## Finding a crystal with a chosen longitudinal speed of sound among crystals that contain germanium

Which of these 8 crystals that contain germanium has a longitudinal speed of sound of 6.09 km/s, within 0.08 km/s? The longitudinal speed of sound is calculated for one candidate at a time with PBEsol in VASP 6.6.1.

The mean atomic mass of each candidate is known in advance and listed here.

| candidate | mean atomic mass (u) |
|---|---|
| Ti3MoGe2 (P-3m1) | 64.1 |
| BeAg2GeS4 (I-42m) | 53.2 |
| Hf2SiGeO8 (Cmmm) | 48.8 |
| PdGe2 (fluorite) | 83.9 |
| CaRh2Ge2 (I4/mmm) | 78.2 |
| Ni3Ge (Cu3Au type) | 62.2 |
| GeSnTeSe (R3m) | 99.5 |
| HfPdGe (half-Heusler) | 119.2 |

Among crystals that contain germanium, a higher mean atomic mass has mostly gone with a lower longitudinal speed of sound in earlier results. That guides the choice here.

First up is GeSnTeSe, with a longitudinal speed of sound of 3.67 km/s. Since the result is too low, we turn to Hf2SiGeO8, which has a lower mean atomic mass (48.8 u). It gives 7.30 km/s. Drawing a straight line through the last two results, the target should lie near a mean atomic mass of 65.7 u. The closest remaining candidate is Ti3MoGe2 (64.1 u), which gave 5.64 km/s. The linear estimate is a mean atomic mass of about 60.0 u. Ni3Ge, whose mean atomic mass is 62.2 u, comes nearest and gives 6.08 km/s. This is the crystal we were looking for, so the search stops here.